# Electron affinity across films with (11-20) faces: locating a match

Here 15 films with (11-20) faces are searched for an electron affinity of 4.46 eV, within 0.07 eV. r2SCAN runs in VASP take them one after another. All crystals were relaxed with PBEsol first.

The band gap of every candidate is known from earlier calculations and listed below.

| candidate | crystal structure | film | band gap (eV) |
|---|---|---|---|
| LiAgCl2(11-20) | R3m | 4.0 Å | 3.84 |
| GaIn4Sb3As2(11-20) | R3m | 6.7 Å | 0.42 |
| Cd2HgTe2Se(11-20) | P3m1 | 9.0 Å | 1.47 |
| AlBAsN(11-20) | R3m | 9.8 Å | 1.01 |
| GaInSbP(11-20) | P3m1 | 8.4 Å | 1.16 |
| MgS2(11-20) | R-3m | 7.9 Å | 1.53 |
| ZnGeAs2(11-20) | R3m | 8.0 Å | 0.38 |
| CaZn2SbAs(11-20) | P3m1 | 8.5 Å | 1.07 |
| Al2Ga3P5(11-20) | R3m | 3.9 Å | 2.27 |
| Al2O3(11-20) | R-3 | 9.6 Å | 4.39 |
| YScIn2N4(11-20) | – | 7 Å, Y at the surface | 1.48 |
| Ga4InSbAs4(11-20) | R3m | 4.1 Å | 1.68 |
| In2SbP(11-20) | P3m1 | 4.4 Å | 1.83 |
| Al4SbAs2P(11-20) | R3m | 10.2 Å | 0.67 |
| YScAlN3(11-20) | P3m1 | 8.0 Å | 1.05 |

Among films with (11-20) faces, those with a larger band gap mostly have a smaller electron affinity, according to earlier results. The choice follows that.

First up: Al2O3(11-20). Result: 3.26 eV. The last result is below the target, so the search moves to a smaller band gap. Al2Ga3P5(11-20), with 2.27 eV, gives 3.72 eV. Below target, so YScAlN3(11-20) is chosen for its smaller band gap of 1.05 eV. It yields 2.17 eV. The result for YScAlN3(11-20) moved away from the target, against the rule of thumb. Band gap is not all that counts. To bring the value up, the next candidate has a smaller band gap: ZnGeAs2(11-20) (0.38 eV). It returns 4.70 eV. A straight line through the last two results puts the target at a band gap of about 0.44 eV. Closest among those left is GaIn4Sb3As2(11-20) (0.42 eV), which gives 4.47 eV. With this result, the crystal sought is identified.